We search among 14 crystals that contain yttrium for a crystal with a degree of spin polarisation near the Fermi level of 18.5 %, within 4.0 %. We calculate the degree of spin polarisation near the Fermi level for one candidate at a time with PBE in VASP 6.6.1.

The table below gives the volume per atom of every candidate from earlier calculations.

| candidate | structure | volume per atom (Å³) |
|---|---|---|
| LaYFe2O6 | P4/mmm | 11.175 |
| YCoPb5 | P4/mmm | 26.915 |
| Y2CoO4 | I4/mmm | 11.905 |
| SrYCuAgO5 | P4mm | 13.743 |
| YCo2Pb2 | I4/mmm | 21.265 |
| Y2Al3Fe | R-3m | 19.275 |
| CsYMn2O6 | P-6m2 | 13.238 |
| YCo4Si | P-6m2 | 13.717 |
| YTiAl2O6 | P4/mmm | 9.897 |
| Y2MnCrO6 | P-6m2 | 12.697 |
| Y4MgScFe2 | R-3m | 23.660 |
| YScV2O6 | P-3m1 | 12.000 |
| YCo4Ni | P-6m2 | 13.716 |
| LaYV2O6 | P4/mmm | 11.551 |

The choice of candidates follows a trend seen in earlier results for crystals that contain yttrium. In these, a larger volume per atom usually comes with a lower degree of spin polarisation near the Fermi level.

Our first calculation, for SrYCuAgO5, gives 6.8 %. To bring the value up, we move to YScV2O6, which has a smaller volume per atom (12.000 Å³). Its result is 50.5 %. A straight line through the last two results puts the target at a volume per atom of about 13.276 Å³. Of the remaining candidates, CsYMn2O6 comes closest (13.238 Å³) and gives 18.7 %. This crystal is therefore the one we look for, and the search ends.